### Determination of the biaxial strain in the (001) plane at which Pt2Si (I4/mmm) attains a prescribed strain normal to the plane

For Pt2Si (I4/mmm), the biaxial strain in the (001) plane is sought at which the strain normal to the plane equals 0.7 % within a tolerance of 0.1 %. The calculations are done with r2SCAN in VASP 6.6.1. A run may be performed at each of the settings -1, -0.5, +0.5 and +1 %, but at no other setting.

A first run is made at +0.5 %. It gives -0.6 %. The result so far is too low, and since a crystal that is stretched in a plane usually gets thinner across it, the setting -1 % is the appropriate next step. It gives 1.2 %. Drawing a straight line through the last two points puts the target near -0.58 %. The next run is therefore made at -0.5 %, the nearest available setting, and gives 0.6 %. This lies within the tolerance of the target value, and no further runs are needed.